Suppose we want the in-plane stress of BAs (wurtzite) to be -11.542 GPa, within 1.000 GPa. At which biaxial strain in the (0001) plane does this happen? We find out through calculations with GFN1-xTB, run in tblite 0.8.0. Only -2.4, -1.2, +1.2 and +2.4 % are available as settings for the runs, and any answer must be chosen from among them.

At -1.2 %, the starting point of the search, the result is -5.317 GPa.

With a value that is too high, we can use what physics tells us to pick the next setting. In this case more stretching needs more tensile stress, which points toward -2.4 %, and that setting gives -11.255 GPa.

That result is close enough to the target, -11.542 GPa, and the search ends after two runs.